# Finding a crystal with the wanted maximum zone-centre phonon frequency without LO shift among crystals that contain strontium

Using PBEsol in the unnamed code, I went through 13 crystals that contain strontium one at a time to find one with a maximum zone-centre phonon frequency without LO shift of 659.5 cm⁻¹, allowing 20.0 cm⁻¹. Values of mean nearest-neighbour distance for all candidates were available from earlier calculations, as follows:

```
candidate             structure  mean nearest-neighbour distance (Å)
SrHfO3         cubic perovskite                                 2.22
SrSnSe3                P6_3/mmc                                 2.86
SrAlGaS4                 P4/nbm                                 2.39
Sr2NiCuP2                 P-6m2                                 2.57
SrHfP2                     R-3m                                 2.73
SrLaAlO4                   I4mm                                 2.08
BaSrHfPbO6                 Pmm2                                 2.21
Ba2Na4SrCaBi4              C2/m                                 3.21
BaSrZr2O6                 I-42m                                 2.21
SrMgO2                   P4/mmm                                 2.39
SrLi2SnS4                 I-42m                                 2.49
Sr3Si2Sb4                  C2/c                                 2.77
Sr2ReGeO6                 P-3m1                                 2.09
```

In earlier results for crystals that contain strontium, the maximum zone-centre phonon frequency without LO shift was mostly lower when the mean nearest-neighbour distance was larger, which I used to pick the next candidate. The first candidate was SrMgO2, and its maximum zone-centre phonon frequency without LO shift came out as 476.5 cm⁻¹. Too low, so I moved to a smaller mean nearest-neighbour distance and tried SrLaAlO4, whose mean nearest-neighbour distance is 2.08 Å. The result was 668.0 cm⁻¹. Since that was close enough to 659.5 cm⁻¹, this crystal was the one sought.